Reaching a set mean nearest-neighbour distance in FeS2 (Pa-3) by changing the pressure

Target: a mean nearest-neighbour distance of 2.180 Å for FeS2 (Pa-3), with a tolerance of 0.003 Å. We vary the pressure and calculate each case with PBEsol in GPAW. Only 0, 5, 10, 15 and 20 GPa are possible settings for a run here.

The first calculation is at 0 GPa, and it gives 2.198 Å. The value so far is too high. Since pressure usually brings the atoms closer together, the next setting to try is 5 GPa, and it gives 2.181 Å. That is within the tolerance, so the search stops here.